Using the unnamed code with r2SCAN, we looked for the pressure at which Pt2Si (I4/mmm) attains a mean nearest-neighbour distance of 2.4575 Å, accepting results within 0.0010 Å. Runs are available at 0, 2, 4, 6 and 8 GPa and at no other settings.

Beginning at 2 GPa, we find 2.4642 Å. The value so far is too high. Since pressure usually brings the atoms closer together, the next run moved to 6 GPa, which gave 2.4506 Å.

The linear estimate based on the last two runs is about 4.0 GPa. Running at 4 GPa, the nearest setting on offer, gives 2.4572 Å. This meets the target of 2.4575 Å within the tolerance, which concludes the search.